Target elastic constant C12 in crystals that contain silicon

Among 12 crystals that contain silicon, one with an elastic constant C12 of 142.9 GPa, within 7.0 GPa, is sought. The elastic constant C12 is obtained with PBEsol in VASP, one candidate per run. For each candidate, the formation energy from earlier calculations is given below.

| candidate | structure | formation energy (eV/atom) |
|---|---|---|
| Si2SnC | I-42d | 0.2927 |
| ZrSiO4 | I4_1/a | −3.2092 |
| Si2Sn | P3m1 | 0.1340 |
| MgNi3Si | Pm-3m | 0.0633 |
| MgSiO3 | R-3 | −2.8683 |
| ZrMoSi2 | R-3m | −0.2966 |
| SiS2 | P3_221 | −0.5592 |
| Mg3ZnSi2O8 | P-3m1 | −2.6377 |
| ZnSiCS | P3m1 | −0.1937 |
| YTaSiGeO8 | I-4 | −2.7837 |
| LaAlSi | I4_1md | −0.7058 |
| HfSi4GeN8 | F-43m | −1.0060 |

The candidates are crystals that contain silicon. For such crystals that contain silicon, earlier results link a higher formation energy with a lower elastic constant C12 in most cases. The choice relies on this link. The first candidate is Mg3ZnSi2O8, with an elastic constant C12 of 106.7 GPa. The value falls short of the target, so the search moves to a lower formation energy. MgSiO3, at −2.8683 eV/atom, gives 147.2 GPa. This crystal meets the target, which ends the search.